# Matching a target maximum zone-centre phonon frequency without LO shift within a set of crystals of space group P2/m that contain molybdenum

Sought: which of 10 crystals of space group P2/m that contain molybdenum has a maximum zone-centre phonon frequency without LO shift of 237.8 cm⁻¹, within 20.0 cm⁻¹. The maximum zone-centre phonon frequency without LO shift is calculated with PET-MAD-S 1.6 in UPET 0.3.1, one candidate at a time.

Earlier calculations give the following values of bulk modulus for the candidates.

| candidate | bulk modulus (GPa) |
|---|---|
| WMo7 | 180.1 |
| ZrTa2Mo3C6 | 268.3 |
| ZrWMo2N4 | 288.6 |
| Ti2NbMoC4 | 250.1 |
| TaMo5 | 174.3 |
| ZrHfMo2N4 | 275.9 |
| TiTaMo2 | 160.3 |
| TaW2MoSi8 | 182.3 |
| Ti2NbMoN4 | 280.6 |
| MgNbMo2 | 166.6 |

Earlier results for crystals of space group P2/m that contain molybdenum show that those with a higher bulk modulus mostly have a higher maximum zone-centre phonon frequency without LO shift. This was used to guide the choice. First candidate: TaW2MoSi8. Result: 416.8 cm⁻¹. The result is too high, so a crystal with a lower bulk modulus is taken next: TiTaMo2, with 160.3 GPa. It gives 248.8 cm⁻¹. This crystal is the one sought, and the search ends.